At what biaxial strain in the (001) plane does the band gap of BiVO4 (I4_1/amd) reach 4.311 eV, within 0.030 eV? We answer this with calculations using PBE0 in VASP. The structures were not relaxed with the same method: that step was done earlier with r2SCAN. Only the following settings are available for runs: -2.4, -1.2, 0, +1.2 and +2.4 %.

The first run, at 0 %, gives 4.457 eV.

This is too high, and one run cannot tell us which way to go. A second run at +2.4 % gives 4.705 eV.

A straight line through the last two runs reaches the target at about -1.4 %. The nearest available setting is -1.2 %, which gives 4.321 eV.

That is within the tolerance, and the search is complete.